Finding a crystal with a given work function among films with (110) faces that contain mercury

We have 15 films with (110) faces that contain mercury. We look for one with a work function of 2.57 eV, within 0.07 eV. Each candidate is calculated separately with PBEsol, using VASP 6.6.1.

We already know the mean nearest-neighbour distance of every candidate from earlier calculations. The values are as follows.

| candidate | crystal structure | film | mean nearest-neighbour distance (Å) |
|---|---|---|---|
| Ti6HgSn3Pb2(110) | – | 7 Å, Pb at the surface | 2.839 |
| KHg2(110) | – | 9 Å, Hg at the surface | 3.151 |
| HgPtSn(110) | half-Heusler | 9.1 Å | 2.726 |
| MgHg2(110) | I4/mmm | 10.8 Å | 2.919 |
| K2AuHg3(110) | – | 9 Å, Au at the surface | 2.989 |
| CaHg(110) | – | 10 Å, Hg at the surface | 3.168 |
| CdHgPt2Pb2(110) | – | 9 Å, Hg at the surface | 2.768 |
| Mg2ZnHgO4(110) | – | 8 Å, Hg at the surface | 2.088 |
| LiZn2HgP2(110) | – | 8 Å, Hg at the surface | 2.467 |
| Ca2CdHg(110) | – | 10 Å, Cd at the surface | 3.174 |
| Ca2ZnHg(110) | – | 10 Å, Zn at the surface | 3.080 |
| LiHg(110) | CsCl type | 4.6 Å | 2.873 |
| In2HgTe3(110) | – | 13 Å, Hg at the surface | 2.982 |
| K2AgHg3(110) | – | 9 Å, Ag at the surface | 3.004 |
| BaHg(110) | CsCl type | 17.3 Å | 3.457 |

Earlier results for films with (110) faces that contain mercury show that those with a larger mean nearest-neighbour distance mostly have a smaller work function. We use this to choose the next candidate.

The first candidate is CdHgPt2Pb2(110). Its work function comes out as 4.42 eV. The value is above the target. The next candidate should have a larger mean nearest-neighbour distance. We take BaHg(110), whose mean nearest-neighbour distance is 3.457 Å. The result is 2.56 eV. So this is the crystal we wanted. The search took two runs.